The aim of this search is to find which of 13 crystals of space group P6_3/mmc has a density of 6.8 g/cm³, within 0.4 g/cm³. The density is calculated for one candidate at a time with PBEsol in VASP.

Each candidate's mean atomic mass, known beforehand, is given in the following table.

| candidate | mean atomic mass (u) |
|---|---|
| KZnAs | 59.8 |
| CuO | 39.8 |
| ScMnO3 | 29.6 |
| YTiO3 | 37.0 |
| CaTaTe3 | 120.8 |
| Li2MgCd | 37.6 |
| InTlS2 | 95.8 |
| NbPt3 | 169.5 |
| K3P | 37.1 |
| Ta4AlC3 | 98.4 |
| NaBi3 | 162.5 |
| YAl3 | 42.5 |
| La2Tl | 160.7 |

The choice among the candidates draws on earlier results for crystals of space group P6_3/mmc, in which those with a higher mean atomic mass mostly also have a higher density. The first candidate is Ta4AlC3, whose density comes out as 12.9 g/cm³. As the value is too high, the search moved to a lower mean atomic mass, taking ScMnO3 (29.6 u). The outcome was 4.5 g/cm³. Joining the last two results by a straight line gives a mean atomic mass of about 48.4 u for the target. Among those left, YAl3 (42.5 u) is nearest, and its result was 3.7 g/cm³. Against expectation, the value for YAl3 lies further from the target, so the mean atomic mass cannot account for everything. The search is continued nonetheless. Since the value falls short of the target, the next candidate was chosen with a higher mean atomic mass. This is InTlS2, at 95.8 u, and the result was 6.8 g/cm³. This identifies the crystal sought, and no further candidates need to be examined.